To find where the in-plane stress of AlGa5P2N4 (Cm) equals 3.2 GPa within 0.4 GPa, we vary the biaxial strain in the (001) plane and calculate each setting with PBE in VASP. We compute this quantity only at -2, -1, +1 and +2 %.

A first calculation at −1 % gives −2.4 GPa.

Because more stretching needs more tensile stress and the present value is too low, we choose +2 % as the next setting. It gives 4.4 GPa.

With the target between the values at −1 % and +2 %, the next run goes to +1 %. It yields 2.3 GPa.

Neither +1 % nor +2 % yields a result within the tolerance, although the target of 3.2 GPa lies between them. We report +1 % as the closest, with 2.3 GPa, and a straight line through both results meets the target at about +1.4 %.